This example searches 9 crystals of space group P3m1 that contain hydrogen for a minimum direct gap of 1.601 eV, within 0.030 eV. Using FLEUR MaX-R8.1 with LDA, we calculate the candidates one by one. The crystal structures were relaxed beforehand with PBEsol, a different method from the one used for these values. For each candidate we already know the mean atomic mass, as the following table shows.

| candidate | mean atomic mass (u) |
|---|---|
| BaAlGeH | 59.5 |
| BaAlSiH | 48.4 |
| BaGaSnH | 81.7 |
| SrGaSnH | 69.3 |
| CaGaSnH | 57.4 |
| SrGaSiH | 46.6 |
| Ca2PH | 28.0 |
| SrAlGeH | 47.1 |
| BaGaSiH | 59.0 |

Since earlier results for crystals of space group P3m1 that contain hydrogen show that a higher mean atomic mass mostly goes with a smaller minimum direct gap, we can use the mean atomic mass to guide the choice.

First we calculate BaAlSiH and obtain 1.164 eV. As the value falls short of the target, a crystal with a lower mean atomic mass is chosen next. This is Ca2PH, at 28.0 u, and the result is 1.584 eV. With this result the search ends: this crystal is the one that was looked for.